PBE calculations in CP2K, one candidate at a time, are used to find which of 8 crystals of space group P3m1 that contain carbon has a Debye temperature of 543 K to within 10 K. The table lists the volume per atom of each candidate, taken from earlier calculations.

| candidate | volume per atom (Å³) |
|---|---|
| GeSn2C | 23.1 |
| NbCrCN | 9.8 |
| HfSiC2 | 13.1 |
| Sn2PbC3 | 17.7 |
| GePb2C | 26.5 |
| SiSnC2 | 13.5 |
| Si4GeC | 17.5 |
| Ge2PbC3 | 14.6 |

For crystals of space group P3m1 that contain carbon, earlier results link volume per atom and Debye temperature: where the volume per atom is larger, the Debye temperature is mostly lower. This sets the order of the search.

1. Run 1, SiSnC2: 654 K.
2. To bring the value down, Si4GeC is chosen for its larger volume per atom (17.5 Å³). Result: 594 K.
3. Above target. Next is Sn2PbC3, with a larger volume per atom of 17.7 Å³: 403 K.

After three runs, no crystal was found. The search rule and the results point to a volume per atom from 17.5 Å³ to 17.7 Å³. No remaining candidate lies in that window. Closest so far: Si4GeC, with 594 K.